**Solution: choosing the strain along [001] under uniaxial stress that gives Sr3HfTi2O9 (P4/mmm) its wanted transverse strain**

Problem: at which strain along [001] under uniaxial stress does the transverse strain of Sr3HfTi2O9 (P4/mmm) reach −0.48 %, within 0.05 %? Calculations with PBEsol in VASP answer this. Only the following settings are available: -2.4, -1.2, +1.2 and +2.4 %.

Starting at +1.2 %, the result is −0.24 %.

The value so far is too high. Since a crystal that is stretched in one direction usually shrinks across it, the next setting is +2.4 %, which gives −0.47 %.

Since this lies within the tolerance of the target value, no further runs are needed.